We look among 10 crystals that contain calcium for one whose shear modulus is 50.58 GPa, to within 2.00 GPa. Each candidate is calculated separately with MACE-MPA-0 in MACE 0.3.16. For every candidate, the mean nearest-neighbour distance is available from earlier calculations. They are listed below.

| candidate | mean nearest-neighbour distance (Å) |
|---|---|
| Ca2MgSe3 (Cc) | 2.690 |
| CaLa2SiO6 (R-3) | 1.982 |
| CaAl2Ga2 (Imm2) | 2.702 |
| CaLa2SnO6 (P2_1/c) | 2.177 |
| CaLaAl2O6 (Fm-3m) | 2.053 |
| Ca2ScRuO6 (C2/m) | 2.061 |
| CaNi3C (Pm-3m) | 2.141 |
| CaMgAl4O8 (F-43m) | 1.962 |
| Ca3BiAs2P (P-6m2) | 2.798 |
| CaNiCuP2 (I-4m2) | 2.472 |

Earlier results for crystals that contain calcium show that those with a larger mean nearest-neighbour distance mostly have a lower shear modulus. That guides the choice here.

The first run, for Ca2MgSe3, gives 6.89 GPa. The result is below the target, so we move to a smaller mean nearest-neighbour distance. Ca2ScRuO6 has 2.061 Å and gives 62.70 GPa. A straight line through the last two results puts the target at a mean nearest-neighbour distance of about 2.198 Å. Of the candidates left, CaLa2SnO6 comes nearest, at 2.177 Å, and gives 57.61 GPa. The result is above the target, so we move to a larger mean nearest-neighbour distance. CaNiCuP2 has 2.472 Å and gives 50.18 GPa. This crystal meets the condition, and the search ends here.